Which of 11 crystals that contain barium has a mean nearest-neighbour distance of 2.0123 Å, within 0.0300 Å? We calculate the mean nearest-neighbour distance one candidate at a time with LDA in the unnamed code.

The table gives the known mean atomic mass of every candidate.

```
candidate         structure  mean atomic mass (u)
BaSrNb2O6             Fm-3m                 50.68
BaZrO3     cubic perovskite                 55.31
BaTiO3                 P4mm                 46.64
BaZrS3             P6_3/mmc                 64.95
Ba4I5Cl3                 Pm                107.51
BaZrTi2O7              Imma                 39.66
BaSrHf2O6            Pmc2_1                 67.79
BaHf2PbO6              I4mm                 79.75
BaTiAl2O6               R32                 33.52
BaZrAl2O6               R32                 37.85
Ba2Ge5Sn               Amm2                 94.56
```

Earlier results show that crystals that contain barium with a higher mean atomic mass mostly have a larger mean nearest-neighbour distance. The selection follows this trend. The first candidate, BaZrS3, gives 2.6875 Å. The result exceeds the target. Next is BaTiAl2O6, with a lower mean atomic mass of 33.52 u, which yields 1.9077 Å. From a straight line through the last two points, the target lies at a mean atomic mass near 37.74 u. We calculate BaZrAl2O6 (37.85 u) and obtain 1.9725 Å. Too low. A higher mean atomic mass is needed, so BaZrTi2O7 (mean atomic mass 39.66 u) is calculated, giving 1.9933 Å. This crystal meets the target of 2.0123 Å, ending the search after four runs.